ScInO3 (C2/m): choice of pressure for a target density

The target is a density of 5.67 g/cm³ for ScInO3 (C2/m), with a tolerance of 0.02 g/cm³. The setting varied is pressure. Each run is a PBEsol calculation in GPAW. Calculations can be run at 0, 2.5, 5 and 10 GPa and at no other settings.

At 10 GPa, the first result is 5.84 g/cm³.

The last result was too high. The choice of the next setting follows from the fact that pressure raises the density. That setting is 5 GPa. It yields 5.68 g/cm³.

The result meets the target within the tolerance. No further runs are needed.